Using the unnamed code with r2SCAN, I went through 14 films that contain sodium one at a time to find one with an electron affinity of 2.6 eV, within 0.1 eV.

We already have the band gap for all candidates from earlier calculations:

| candidate | crystal structure | film | band gap (eV) |
|---|---|---|---|
| NaLi2Sc3N3Cl3(010) | Cm | 10.0 Å | 2.80 |
| Na3Bi(110) | Fm-3m | 10.8 Å | 0.21 |
| NaNbO3(11-20) | R3c | 5.5 Å | 3.79 |
| KNaY2F8(11-20) | – | 8 Å, Na at the surface | 7.29 |
| NaTaO3(11-20) | R3c | 11.0 Å | 3.57 |
| Na3Ag2Cl5(010) | Immm | 11.0 Å | 2.78 |
| Na4MgTe2Cl2(100) | I4/mmm | 5.9 Å | 2.71 |
| NaBiS2(11-20) | R-3m | 4.0 Å | 2.65 |
| K3Na2Cl5(110) | – | 11 Å, Na at the surface | 4.68 |
| NaCdSb(010) | Pnma | 11.8 Å | 0.60 |
| Na2LiRh3O6(010) | C2/m | 9.4 Å | 0.18 |
| NaHO(010) | P2_1/m | 15.2 Å | 3.11 |
| Na2Be2O3(001) | P2_1/c | 7.4 Å | 3.59 |
| NaSb(001) | P2_1/c | 16.4 Å | 1.00 |

Earlier results for films that contain sodium show that those with a larger band gap mostly have a smaller electron affinity. That guides which candidate to try.

Candidate 1 is Na2Be2O3(001), with an electron affinity of 1.3 eV. The result is below the target, so the next candidate should have a smaller band gap. NaCdSb(010) has 0.60 eV and comes out at 3.5 eV. A straight line through the last two results puts the target at a band gap of about 1.82 eV. Among the remaining candidates, NaSb(001) comes nearest, at 1.00 eV. It gives 2.5 eV. This result fits, so this crystal is the answer and the search ends.